The aim is to find, among 12 crystals that contain aluminium, a crystal whose mean nearest-neighbour distance is 2.63 Å to within 0.02 Å. Candidates were calculated one after another using r2SCAN in VASP 6.6.1.

The following table gives the previously known mean atomic mass for every candidate.

```
candidate    structure  mean atomic mass (u)
Sc2AlGaN4           Cm                    30
AlIn3N4             Cm                    53
Al3Cu3Ag2         C2/m                    61
ZnAlSbTe           R3m                    85
AlGaIn2AsP3       Amm2                    62
LaAl2Cu3O6        C2/m                    40
Al3Pt             R-3m                    69
AlIn2N3          P-3m1                    50
Al2In4Sb3N3       P3m1                    77
Al2Cu           P4/mmm                    39
Al4NiPt2Rh        Cmmm                    82
AlIn3Sb2N2        Cmm2                    80
```

Within crystals that contain aluminium, the mean atomic mass and the mean nearest-neighbour distance have mostly risen together in earlier results, those with a higher mean atomic mass having a larger mean nearest-neighbour distance. The next candidate is chosen accordingly.

A first calculation on LaAl2Cu3O6 yields 1.90 Å.

The next candidate is ZnAlSbTe, selected for its higher mean atomic mass of 85 u, since the previous value was too low. Its result is 2.64 Å.

The result falls within the tolerance, so this crystal is the one that was looked for, and the search ends after two runs.